### Picking from crystals that contain indium the crystal closest to a target minimum optical phonon frequency

Which of these 12 crystals that contain indium has a minimum optical phonon frequency of 24 cm⁻¹, within 1 cm⁻¹? We find out by calculating one candidate after another with GFN1-xTB in tblite. For every candidate, the bulk modulus is available from earlier calculations. They are listed below.

\begin{tabular}{lrr}
\hline
candidate & structure & bulk modulus (GPa) \\
\hline
Al2In5As3P4 & R3m & 61.02 \\
In6SbAsP4 & Cm & 61.63 \\
Ga3In2As5 & Imm2 & 59.54 \\
In3As2P & Pmm2 & 57.60 \\
Al5In2P7 & I-4m2 & 69.93 \\
Ga2InAs3 & P3m1 & 59.20 \\
GaInAsP & P3m1 & 64.46 \\
ScGa6InN8 & P-42m & 100.98 \\
GaIn3AsN3 & Amm2 & 72.89 \\
Ga2In3As4P & R3m & 59.61 \\
In3As2P & Cmc2\_1 & 57.84 \\
AlGa3In2P6 & Cm & 61.25 \\
\hline
\end{tabular}

For crystals that contain indium, earlier results point one way: a higher bulk modulus mostly comes with a higher minimum optical phonon frequency. The choice of candidate follows this. First candidate: GaIn3AsN3. Its minimum optical phonon frequency comes out at 40 cm⁻¹. Since that is too high, we pick a crystal with a lower bulk modulus, namely In6SbAsP4 at 61.63 GPa. It gives 24 cm⁻¹. That matches the target of 24 cm⁻¹, so this crystal is the one, found after two runs.